At which biaxial strain in the (001) plane does Al2CuAgTe4 (P1) reach a mean nearest-neighbour distance of 2.630 Å, within 0.001 Å? We answer this with SevenNet-0 calculations in SevenNet. We can run at 0, +1, +2 and +3 % only.

At +3 %, the first result is 2.638 Å. The value so far is too high. Since stretching a crystal usually moves its atoms apart, the next run uses +1 %, which gives 2.622 Å.

Drawing a straight line through the last two points puts the target near +2.0 %. We run the closest available setting, +2 %, and get 2.630 Å. This lies within the tolerance of the target, so the search ends after three runs.

All runs, in the sequence in which they were carried out, are collected here.

| strain (%) | mean nearest-neighbour distance (Å) |
|---|---|
| 3 | 2.638 |
| 1 | 2.622 |
| 2 | 2.630 |